## Searching crystals that contain arsenic for a given mean nearest-neighbour distance

Which of 11 crystals that contain arsenic has a mean nearest-neighbour distance of 2.60 Å, within 0.01 Å? The mean nearest-neighbour distance is calculated for one candidate at a time with mBEEF in VASP. For each candidate, the mean atomic mass is known in advance, as listed below.

```
candidate      structure  mean atomic mass (u)
CdSiAsP       I2_12_12_1                    62
Zn2Si2As3P            C2                    55
ZnSiAsP       I2_12_12_1                    50
Be2GeSnAs4           I-4                    64
SiSnAs2            I-42d                    74
AlAs         zinc blende                    51
MgSiAsP       I2_12_12_1                    40
Cu3AsS4            P-43m                    49
MgSiSbAs      I2_12_12_1                    62
ScPdAs      half-Heusler                    75
NbAs              I4_1md                    84
```

The choice is guided by a trend seen in earlier results for crystals that contain arsenic. In these, the mean nearest-neighbour distance is mostly larger where the mean atomic mass is higher.

1. The first candidate is MgSiSbAs. Its mean nearest-neighbour distance comes out as 2.50 Å.
2. The next candidate, SiSnAs2, has a higher mean atomic mass of 74 u, since the last result was too low. It gives 2.49 Å.
3. For SiSnAs2, the value moved the wrong way. So the mean atomic mass does not decide the matter alone. The search proceeds. Since the value is too low, the next candidate should have a higher mean atomic mass. For NbAs (84 u), the result is 2.60 Å.

This value is close enough to the target of 2.60 Å. The search among the crystals ends here.